How to set the share of Te replaced by Se so that SnPbTe2 (P4/mmm) reaches a chosen density

At what share of Te replaced by Se does SnPbTe2 (P4/mmm) reach a density of 6.942 g/cm³, to within 0.002 g/cm³? Calculations with PET-OMat-S in UPET 0.3.1 can settle this. The choice is limited to 0, 25, 50, 75 and 100 %, so any answer has to be one of those.

A first calculation at 0 % comes out at 7.036 g/cm³. Too high on the first try, and that try was already at one end of the range. So the remaining candidates all lie on one side, and the next run uses 25 %, giving 6.990 g/cm³. Fitting a straight line to the last two runs suggests 51 %. The closest setting on offer is 50 %, and the result is 6.941 g/cm³. The result is within the tolerance around the target, which ends the search after three runs.

For reference, here are all the runs described above, in the order they were made:

| share replaced (%) | density (g/cm³) |
|---|---|
| 0 | 7.036 |
| 25 | 6.990 |
| 50 | 6.941 |